Which of 9 crystals that contain nickel has a transverse speed of sound of 3.37 km/s, within 0.03 km/s? We calculate transverse speed of sound for one candidate at a time, at the r2SCAN+rVV10 level with VASP 6.6.1.

The table below lists the mean nearest-neighbour distance of each candidate, known from earlier calculations.

| candidate | mean nearest-neighbour distance (Å) |
|---|---|
| GaNi3 (Cu3Au type) | 2.4963 |
| Ni3Si (Cu3Au type) | 2.4456 |
| TiNi3 (Cu3Au type) | 2.5213 |
| Ni3Ge (Cu3Au type) | 2.4920 |
| ZrNi3 (Cu3Au type) | 2.6219 |
| KNiF3 (cubic perovskite) | 2.1589 |
| Ba2NiMoO6 (Fm-3m) | 2.1243 |
| NiAs2O6 (P-31m) | 1.8602 |
| NiSb2O6 (P-31m) | 2.0058 |

The choice of candidates relies on a trend from earlier results for crystals that contain nickel: a larger mean nearest-neighbour distance mostly goes with a lower transverse speed of sound.

First in line is ZrNi3, with a transverse speed of sound of 2.79 km/s. A smaller mean nearest-neighbour distance is needed, and KNiF3 (2.1589 Å) is calculated next, returning 3.37 km/s. Since this agrees with the target of 3.37 km/s, the search ends with this crystal.